Reaching a wanted strain normal to the plane in TaVN2 (P-6m2) by adjusting the biaxial strain in the (10-10) plane

We now ask at which biaxial strain in the (10-10) plane the strain normal to the plane of TaVN2 (P-6m2) reaches 1.28 %, to within 0.10 %, and we answer this with calculations using PBE in VASP. Here the choice is limited: a run can be performed at -2.4, -1.2, +1.2 and +2.4 %, and at no other setting.

Starting at +2.4 %, we obtain −1.14 %.

We know that a crystal that is stretched in a plane usually gets thinner across it. With the current value too low, this points us toward +1.2 %, and the run there gives −0.61 %.

A straight line through the last two runs reaches the target at about −3.1 %. The nearest available setting is −2.4 %, which gives 1.30 %.

This meets the target of 1.28 % within the tolerance, which brings the search to an end.